**Adjusting the uniaxial strain along z to set the pressure of BaTe (rock salt)**

For BaTe (rock salt), we searched for the uniaxial strain along z yielding a pressure of 0.17 GPa within 0.07 GPa, with each run calculated at the PBEsol level in the unnamed code. Runs can be carried out only at -3, -2.5, -2, -1, -0.5, +0.5, +1, +1.5, +2 and +3 %, with no intermediate settings.

The search starts at -1 % with a result of 0.34 GPa.

So far the value is too high. It is known that stretching a crystal lowers the pressure in it, and the search therefore continues with +1.5 %, for which we obtain -0.44 GPa.

According to a linear estimate from the last two runs, the target is reached at about -0.46 %. At -0.5 %, the closest available setting, we find 0.17 GPa.

This agrees with the target of 0.17 GPa within the tolerance, and the search therefore ends here.